## Finding a wanted band gap among crystals that contain silicon

This search asks which of 12 crystals that contain silicon has a band gap of 0.882 eV to within 0.200 eV. Candidates are calculated one by one with LDA, using ABINIT 10.8.3. Before these calculations, all structures had been relaxed with PBE. We already know the mean atomic mass of all candidates. It is listed here.

\begin{tabular}{lrr}
\hline
candidate & structure & mean atomic mass (u) \\
\hline
ZrHfTiSiO8 & I-4m2 & 39.47 \\
GeSiC2 & P6\_3mc & 31.18 \\
TiSiSN2 & Cm & 27.21 \\
WSiC2 & P6\_3mc & 58.99 \\
TiSiO4 & F-43m & 23.32 \\
Cs2Li2SiO4 & P-1 & 41.31 \\
Mg2SiSnO6 & R3 & 29.14 \\
HfSiN2O & Cm & 50.12 \\
IrMoSi & half-Heusler & 105.42 \\
Ti3Pt3SiGe2 & I-4m2 & 100.24 \\
SiO2 & P3\_221 & 20.03 \\
Si3CO8 & C2 & 18.69 \\
\hline
\end{tabular}

Earlier work on crystals that contain silicon shows that their band gaps mostly fall as their mean atomic masses grow, so the mean atomic mass of a candidate is a fair guide to its band gap.

For GeSiC2, the first candidate, the band gap is 2.262 eV. Since the value is too high, we move to HfSiN2O, which has a higher mean atomic mass (50.12 u). The result is 2.974 eV. The result for HfSiN2O moved away from the target, against the rule of thumb. So the mean atomic mass is not all that counts. We continue the search. We need a lower value, so we choose Ti3Pt3SiGe2 with its higher mean atomic mass of 100.24 u. It gives 0.846 eV. This is the crystal we were after, which ends the search after three runs.